### Search over biaxial strain in the (001) plane for a chosen density of Ga2Cu (P4/mmm)

The aim was to find the biaxial strain in the (001) plane at which the density of Ga2Cu (P4/mmm) reached 7.30 g/cm³, within 0.02 g/cm³. This was determined by calculations with PBEsol in SIESTA. The runs were restricted to the following settings: 0, +1.5, +3 and +4.5 %.

The run at 0 % came first and gave 7.45 g/cm³.

+1.5 % was tried next and gave 7.31 g/cm³. It had been chosen because the value was too high and because stretching a crystal usually lowers its density. With this value inside the tolerance, the search was complete after two runs.